The task: find, among 14 crystals that contain gold, a crystal whose phonon-limited resistivity at 300 K equals 8.33 μΩ cm to within 0.70 μΩ cm. r2SCAN calculations in the unnamed code handle one candidate at a time. Earlier calculations supply the Drude plasma energy for all candidates. We list them in the table below.

| candidate | structure | Drude plasma energy (eV) |
|---|---|---|
| LuAu | CsCl type | 6.235 |
| AlGaAu | half-Heusler | 8.040 |
| Y3Zn2Au | P4/mmm | 3.798 |
| BaAu2 | P6/mmm | 4.184 |
| In4CuAu | P4/mmm | 7.448 |
| Cu3Au | I4/mmm | 8.244 |
| CuAu3 | Cmmm | 8.480 |
| In4AgAu | P4/mmm | 7.547 |
| CuAu3 | Cu3Au type | 7.464 |
| ScAu2 | I4/mmm | 4.591 |
| InAg2Au | P-6m2 | 7.227 |
| BaAuSi2Ge | I4mm | 4.949 |
| NiAuPdSn | P3m1 | 4.849 |
| InAu2Pd | I-4m2 | 7.511 |

Earlier results on crystals that contain gold guide the search. In that group, crystals whose Drude plasma energy is higher mostly have a lower phonon-limited resistivity at 300 K.

First we compute CuAu3 (Cu3Au type) and find a phonon-limited resistivity at 300 K of 5.01 μΩ cm. The value lies below the target, so the next candidate has a lower Drude plasma energy: InAg2Au at 7.227 eV, giving 8.17 μΩ cm. With 8.17 μΩ cm, InAg2Au answers the question after two runs.